To find which of 8 crystals of space group P3m1 that contain sulfur has an effective hole mass of 0.58 mₑ within 0.01 mₑ, we run r2SCAN calculations in the unnamed plane-wave code, one candidate at a time.

From earlier calculations, we have the following values of band gap for the candidates.

```
candidate,band gap (eV)
Mg3Zn3SeS5,2.46
Zn3Te2S,0.86
Mg3Zn3Se2S4,2.34
MgCdS2,2.49
Cd6Te3Se2S,0.57
BeCd5Se3S3,1.10
Mg3Cd3SeS5,1.74
Mg3Hg3SeS5,0.50
```

Earlier work on crystals of space group P3m1 that contain sulfur suggests a helpful rule for them: where the band gap is larger, the effective hole mass is mostly larger as well. This guides the choice. Starting with BeCd5Se3S3, the calculation gives 0.40 mₑ. The last result is too low, which points to a crystal with a larger band gap. For Mg3Zn3Se2S4, with 2.34 eV, we get 0.47 mₑ. Too low, so a larger band gap is called for. The next choice is MgCdS2, at 2.49 eV, and it yields 0.58 mₑ. This crystal fits the target of 0.58 mₑ, which ends the search.